# The density of LiRuF6 (R-3) as a function of biaxial strain in the (0001) plane

This search seeks the biaxial strain in the (0001) plane for which LiRuF6 (R-3) has a density of 3.123 g/cm³, with a tolerance of 0.010 g/cm³. Each run is a PBE calculation performed in Quantum ESPRESSO 7.5. Calculations are available only at the following settings: -2.4, -1.2, 0, +1.2 and +2.4 %.

A first calculation is made at 0 % and returns 3.249 g/cm³. The result up to this point is too high. Given that stretching a crystal usually lowers its density, the setting +1.2 % is examined next. It gives 3.184 g/cm³. Drawing a straight line through the two most recent points, one expects the target at roughly +2.3 %. The run at +2.4 %, the nearest available setting, gives 3.123 g/cm³. This agrees with the target of 3.123 g/cm³ within the tolerance, and the search ends after three runs.